We search for the pressure at which the density of MoSeS (P-6m2) reaches 6.45 g/cm³ within 0.02 g/cm³, computing each run with PBE+D3(BJ) in GPAW. The setup permits runs at 0, 1, 2 and 3 GPa. No intermediate or further settings enter the calculation.

The first run, at 3 GPa, gives 6.53 g/cm³. So far the value is too high. We know that pressure raises the density. The next run therefore uses 1 GPa and returns 6.34 g/cm³. A linear estimate from the last two runs places the target near 2.2 GPa. We run at 2 GPa, the closest setting available, and obtain 6.44 g/cm³. The run at 2 GPa yields 6.44 g/cm³, which lies within the tolerance. The search ends after three runs.

Below we list the runs described so far, one row per run, in order of execution.

| pressure (GPa) | density (g/cm³) |
|---|---|
| 3 | 6.53 |
| 1 | 6.34 |
| 2 | 6.44 |